## Pd3Bi2Se2 (C2/m): finding the strain along [001] under uniaxial stress that gives the wanted transverse strain

For Pd3Bi2Se2 (C2/m), which strain along [001] under uniaxial stress gives a transverse strain of 0.6 %? A result within 0.1 % counts. We find out with PET-MAD-S 1.6 in UPET 0.3.1. The calculations can be done at -1.5, -0.75, +0.75 and +1.5 %. No other settings are available.

We start at +1.5 %. The result is -0.6 %. With the value too low, we look to what we know: a crystal that is stretched in one direction usually shrinks across it. This points to +0.75 %, which gives -0.3 %. Using a straight line through the last two runs, we expect the target near -1.50 %. The closest setting is -1.5 %, and it gives 0.6 %. This is close enough to the target of 0.6 %, and we stop after three runs.